**Finding the biaxial strain in the (0001) plane that sets the in-plane stress of NiCl2 (R-3m)**

Task: find the biaxial strain in the (0001) plane at which NiCl2 (R-3m) has an in-plane stress of −1.873 GPa, within 0.300 GPa. The runs use r2SCAN+rVV10 in VASP. The available settings are -2, -1, +1 and +2 %, and no others.

The first run is at −1 %. It gives −1.351 GPa. The result is too high. Recall that more stretching needs more tensile stress. We therefore try −2 % and get −2.808 GPa. Settings −2 % and −1 % are neighbours. The target −1.873 GPa lies between their results. Neither result is close enough. −1 % comes closest, with −1.351 GPa. On a straight line between the two, the target is reached at about −1.4 %.